This search looked among 13 crystals of space group Pmc2_1 for one with a Debye temperature of 199.47 K, within 10.00 K. Candidates were calculated one after another using PBEsol in the unnamed code. For each candidate, the volume per atom from earlier calculations is given here.

<table>
<tr><th>candidate</th><th>volume per atom (Å³)</th></tr>
<tr><td>SrLi2CdSb2</td><td>25.3</td></tr>
<tr><td>Ba2Cl3F</td><td>25.3</td></tr>
<tr><td>Th2SiGe</td><td>24.2</td></tr>
<tr><td>HfTiPb2N4</td><td>16.7</td></tr>
<tr><td>ZrTiO4</td><td>18.4</td></tr>
<tr><td>Na2SrCdSb2</td><td>28.7</td></tr>
<tr><td>GaInAsN</td><td>18.5</td></tr>
<tr><td>MoSnO5</td><td>16.2</td></tr>
<tr><td>Al4RuOs</td><td>13.9</td></tr>
<tr><td>NiIrSi2</td><td>13.0</td></tr>
<tr><td>AlCdNO</td><td>12.7</td></tr>
<tr><td>PdPtSiGe</td><td>15.4</td></tr>
<tr><td>ZnBeTe2</td><td>24.8</td></tr>
</table>

Candidates were chosen using a trend seen in earlier results for crystals of space group Pmc2_1, where a larger volume per atom mostly came with a lower Debye temperature.

1. The first calculation, for ZnBeTe2, gave a Debye temperature of 267.81 K.
2. The value exceeded the target, so the search moved to a larger volume per atom, taking Na2SrCdSb2 (28.7 Å³). It gave 196.25 K.

This was the crystal that had been looked for, and the search ended after two runs.